### Finding a crystal with a set density among crystals that contain yttrium

Which of these 13 crystals that contain yttrium has a density of 6.45 g/cm³, within 0.20 g/cm³? To answer that, the candidates were calculated one at a time with SevenNet-0 in SevenNet.

For each candidate, the mean atomic mass is already known, as listed below.

```
candidate     structure  mean atomic mass (u)
YGa2N3             Immm                    45
YMnAs2           P4/nmm                    73
Y6ScAlN8           C2/m                    45
Y4NbBi2SbS14       C2/m                    65
LuYSn6           P4/mmm                   122
LuYAl2O6           Pmma                    41
YIn3O6               Pm                    53
Y2PdPtBi2           R3m                   150
Y2Al2GaInN6          P1                    42
YRu2ReSi2          Cmmm                    89
YScN2            P4/nmm                    40
LuY2ClO4         P4/mmm                    57
LaYMgO4            I4mm                    45
```

A helpful pattern from earlier work on crystals that contain yttrium is that those with a higher mean atomic mass mostly have a higher density. We can use that to decide which candidate to try. I started with LaYMgO4, which gives 5.71 g/cm³. That is too low, so the next candidate should have a higher mean atomic mass: Y4NbBi2SbS14, with a mean atomic mass of 65 u. It gives 4.43 g/cm³. The rule of thumb did not hold for Y4NbBi2SbS14, whose value moved away from the target. The mean atomic mass is only part of the picture, and the search goes on. Since the value falls short, the next candidate is LuYSn6, whose mean atomic mass of 122 u is higher. The result is 7.75 g/cm³. The last two results, joined by a straight line, reach the target at a mean atomic mass near 100 u. YRu2ReSi2 is the nearest remaining candidate, at 89 u, and comes out at 8.99 g/cm³. The result for YRu2ReSi2 moved away from the target, against the rule of thumb, so the mean atomic mass is not all that counts. The search goes on. With the result too high, the next choice is YMnAs2, which has a lower mean atomic mass (73 u). The calculation gives 6.41 g/cm³. This crystal is the answer, since its result is within the tolerance of the target.